Finding the biaxial strain in the (10-10) plane that gives BaAg2S2 (P-3m1) a chosen band gap

The aim is to find the biaxial strain in the (10-10) plane at which BaAg2S2 (P-3m1) has a band gap of 0.973 eV, within 0.003 eV. Method: PBE in CP2K. All geometries come from an earlier relaxation with PBEsol. The available settings are -3, -1.5, 0, +1.5 and +3 %, and no others can be run.

A run at 0 % yields 0.967 eV. This falls short of the target. To find the direction, a second run is made at -1.5 %. The result is 0.980 eV. Between -1.5 % and 0 % the result crosses 0.973 eV, yet neither setting lands within the tolerance. No setting in between is available. The nearest result is 0.967 eV, from 0 %. Interpolating linearly gives about -0.7 %.